The biaxial strain in the (010) plane that gives TiBr2F2 (Cmmm) a chosen strain normal to the plane

The search varies the biaxial strain in the (010) plane until the strain normal to the plane of TiBr2F2 (Cmmm) matches 0.48 % within 0.05 %, using PBE+D3(BJ) in GPAW. Runs are possible at -2, -1, +1 and +2 % only.

At +1 %, the first calculation gives -0.22 %. The current value is too low. It is known that a crystal that is stretched in a plane usually gets thinner across it. This points the search to -1 %, and the run there gives 0.24 %. The last two runs, joined by a straight line, point to about -2.0 %. The search takes -2 %, the nearest available, and obtains 0.46 %. This lies within the tolerance, so the search stops here.